## Finding the strain along [110] under uniaxial stress at which ZrTiPb2O6 (P4mm) attains a chosen minimum direct gap

Using LDA in GPAW 26.7.0, I searched for the strain along [110] under uniaxial stress at which the calculated minimum direct gap of ZrTiPb2O6 (P4mm) equals 2.133 eV to within 0.010 eV. All calculations start from structures that I relaxed previously with PBEsol. Calculations can be carried out only at the following settings: -3, -2, -1 and 0 %.

I began at -3 % and obtained 2.208 eV.

Starting from an extreme setting gave a value that was too high. With every remaining setting on one side, -2 % was tried next, and the result was 2.127 eV.

This is close enough to 2.133 eV to fall within the tolerance, so no further runs were needed.

Between the computed settings, 2.133 eV would be reached exactly at approximately -2.07 %.